At which share of S replaced by Se does the band gap of NaInS2 (R-3m) come to 1.6 eV, within 0.1 eV? This is determined by calculations with LDA in CP2K 2026.2. Prior to these calculations, all structures had been relaxed with PBEsol. No settings other than 0, 25, 75 and 100 % can be run.

Run 1 at 100 %: 0.9 eV. Setting 75 % was chosen next. The first run, at the end of the available range, had given a value below the target, which leaves only settings on one side. The run with 75 % gives 1.0 eV.

Not far enough yet. At 25 %, further along, the value is 1.2 eV. The value moved toward the target without reaching it. A run further on, at 0 %, yields 1.6 eV. This is within tolerance of the target, and the search ends.